# Search for a target minimum direct gap among crystals that contain germanium

We search 10 crystals that contain germanium for a minimum direct gap of 0.53 eV, allowing a tolerance of 0.10 eV. Each candidate is treated individually with CP2K at the LDA level.

Earlier calculations provide the mean nearest-neighbour distance for every candidate, as summarised in the following table.

<table>
<tr><th>candidate</th><th>mean nearest-neighbour distance (Å)</th></tr>
<tr><td>GeC (P3m1)</td><td>1.950</td></tr>
<tr><td>ScGe2SbTe5 (P3m1)</td><td>2.887</td></tr>
<tr><td>SiGe (Pmma)</td><td>2.359</td></tr>
<tr><td>Ge3N4 (I-43d)</td><td>1.825</td></tr>
<tr><td>GeBi2Te2Se2 (R3m)</td><td>2.890</td></tr>
<tr><td>Si7Ge (R3m)</td><td>2.336</td></tr>
<tr><td>ScGeSb3Te7 (P3m1)</td><td>2.937</td></tr>
<tr><td>SiGe3 (R3m)</td><td>2.384</td></tr>
<tr><td>Si3GeO8 (P3m1)</td><td>1.604</td></tr>
<tr><td>GeSnTeS (R3m)</td><td>2.763</td></tr>
</table>

Within crystals that contain germanium, a larger mean nearest-neighbour distance has mostly been found together with a smaller minimum direct gap in previous results, and this observation informs which candidate is examined next.

1. We begin with ScGeSb3Te7, for which the minimum direct gap comes out as 0.28 eV.
2. The result being too low, the search proceeds to ScGe2SbTe5, whose mean nearest-neighbour distance of 2.887 Å is smaller. It returns 0.29 eV.
3. This result is too low, so a crystal with a smaller mean nearest-neighbour distance is chosen next: GeSnTeS, with a mean nearest-neighbour distance of 2.763 Å. It gives 0.22 eV.
4. The result for GeSnTeS moved away from the target, contrary to the rule of thumb, indicating that the mean nearest-neighbour distance is not the only factor. The search continues. With the result too low, SiGe3 is selected for its smaller mean nearest-neighbour distance (2.384 Å). Its calculated value is 0.54 eV.

Accordingly, this is the crystal in question, and the search ends here.